Searching crystals of space group Pmn2_1 for a given mean nearest-neighbour distance

The workflow calculates the mean nearest-neighbour distance of 9 crystals of space group Pmn2_1, one at a time. It stops when a result lies within 0.020 Å of 2.417 Å. The calculations use revPBE in SIESTA 5.4.2.

Each candidate's mean atomic mass is available before the search starts. The values are as follows.

```
candidate  mean atomic mass (u)
Li2AlAgN2                    29
Li2AlCuN2                    22
Li2AlAuN2                    44
PdPtSi2                      89
NiPtSiGe                     89
Mg2SeS                       40
TiNiSiGe                     52
Zn2SeS                       60
ZnSiP2                       39
```

Earlier results for crystals of space group Pmn2_1 show that those with a higher mean atomic mass mostly have a larger mean nearest-neighbour distance. This guides the choice of candidates.

The first calculation is for Li2AlAgN2. The mean nearest-neighbour distance is 2.025 Å. This result is too low. The next candidate therefore has a higher mean atomic mass. It is PdPtSi2, with a mean atomic mass of 89 u. Its result is 2.464 Å. The value is too high. Zn2SeS is calculated next, because its mean atomic mass of 60 u is lower. The result is 2.431 Å. The target of 2.417 Å is met by this crystal. The search stops after three runs.